At which biaxial strain in the (0001) plane does the mean nearest-neighbour distance of Ga2PN (P3m1) reach 2.082 Å, within 0.001 Å? Calculations with PET-OMat-S in UPET answer this. Runs can only be done at -4.5, -3, -1.5 and 0 %.

A first run at 0 % gives 2.091 Å. The current result is too high, and stretching a crystal usually moves its atoms apart. The search therefore continues with −3 %, which gives 2.073 Å. A straight line through the last two points crosses the target at about −1.5 %. Of the available settings, −1.5 % is nearest. It gives 2.082 Å. This is within the tolerance. The search is complete.